# GeSeS (single layer): finding the biaxial strain in its plane that gives a chosen band gap

The aim here is to find the biaxial strain in its plane that gives GeSeS (single layer) a band gap of 1.02 eV, within 0.01 eV. I ran the calculations with HSE06 in VASP 6.6.1. Before these calculations, the crystal structures were relaxed with PBE. Runs can be done at 0, +1, +2 and +4 % and at no other setting.

The first run, at 0 %, gave 0.79 eV. My first run used a setting at one end of the available range, and its value was already too low. That left only the settings on one side, so I ran +2 % next, which gave 0.92 eV. A linear estimate from the last two runs points to about +3.5 %. I used +4 %, the closest available setting, and it gave 1.02 eV. Since this lies within the tolerance, no further runs were needed. The search took three runs in total.

I collect all the runs from this section in the following table, in the order in which they were made.

```
strain (%)  band gap (eV)
0                    0.79
2                    0.92
4                    1.02
```